Which of 12 crystals that contain cobalt has a formation energy of 0.34 eV/atom, within 0.07 eV/atom? To answer this, the candidates are calculated one at a time with PBEsol in Quantum ESPRESSO 7.5.

The following table collects known values. It lists the mean nearest-neighbour distance of each candidate, as found in earlier calculations.

```
candidate,mean nearest-neighbour distance (Å)
La2FeCoSi2 (P-4m2),2.54
MnFeCo3Pd3 (Amm2),2.53
FeCoB2 (P2_1/m),1.95
AlFeCo2 (Cmcm),2.42
CoNi (P4/mmm),2.43
RbCoF3 (cubic perovskite),2.21
CoNi3 (R-3m),2.44
Co2NiIr (P3m1),2.46
Li4Fe3CoO8 (R-3m),2.00
TiCo3 (Cu3Au type),2.51
CoNiPt (Imm2),2.53
Co3Au3Ru2 (P4mm),2.56
```

Earlier work on crystals that contain cobalt gives a rule. A larger mean nearest-neighbour distance mostly means a higher formation energy. The search follows this rule.

Li4Fe3CoO8 is the first candidate. Its formation energy is −1.56 eV/atom. Since this is too low, Co3Au3Ru2 is chosen next. Its mean nearest-neighbour distance, 2.56 Å, is larger. It gives 0.33 eV/atom. This crystal fits. Two runs were made in all.